# Adjusting the share of Nb replaced by V to give NbB2 (P6/mmm) a chosen transverse speed of sound

For NbB2 (P6/mmm), the task is to find the share of Nb replaced by V at which the transverse speed of sound comes to 6.35 km/s, give or take 0.07 km/s. The runs were done with PBEsol in VASP 6.6.1. One thing to be aware of is that the setting cannot be varied freely. Runs are possible at 0, 33.3, 66.7 and 100 % and at no other values.

At 0 %, the starting point, the result is 5.62 km/s. Starting at an extreme setting has a useful consequence here: the value was too low, so every remaining candidate lies on the same side. The next run used 66.7 % and returned 6.34 km/s. That is within the tolerance, so the search stops here.